**Setting the Fermi velocity of TaNb3 (Fm-3m) through the biaxial strain in the (001) plane**

Calculations with PBEsol in GPAW are used to find the biaxial strain in the (001) plane that brings the Fermi velocity of TaNb3 (Fm-3m) to 5.170 ×10⁵ m/s, within 0.010 ×10⁵ m/s. Calculations are available only at the following settings: -2, -1, 0, +1 and +2 %.

The search begins at 0 %, with a result of 5.378 ×10⁵ m/s. Since the value is too high and its trend unknown, a second run is made at +2 %. It yields 5.163 ×10⁵ m/s. The result meets the target of 5.170 ×10⁵ m/s within the tolerance, so no further run is needed. The search took two runs.